Determination of the strain along [010] under uniaxial stress that sets the volume per atom of HfTi7Si8 (Pm)

For HfTi7Si8 (Pm), the strain along [010] under uniaxial stress is varied until the volume per atom equals 15.10 Å³ within 0.01 Å³. Each run uses r2SCAN in the unnamed plane-wave code. The available settings are restricted to -1, -0.5, 0, +0.5 and +1 %.

The search starts at 0 %, which gives 15.04 Å³. So far the result is too low. It is known that stretching a crystal usually gives it more volume. The next setting is therefore +1 %, and it yields 15.10 Å³. This is within the tolerance of the target, and the search stops after two runs.